Using PBEsol in the unnamed plane-wave code, we search for the biaxial strain in the (001) plane at which the in-plane stress of Fe5Ni4Pt3 (Pm) equals 9.12 GPa within 0.90 GPa. In this exercise, calculations are limited to -2.4, -1.2, +1.2 and +2.4 %.

At -1.2 %, the first calculation gives -4.91 GPa.

At this point the result is too low, and more stretching needs more tensile stress. The search therefore continues with +1.2 %, which yields 4.50 GPa.

A linear estimate based on the last two runs points to about +2.4 %. We take the nearest available setting, +2.4 %, which gives 8.64 GPa.

That is close enough to the target of 9.12 GPa, and we stop after three runs.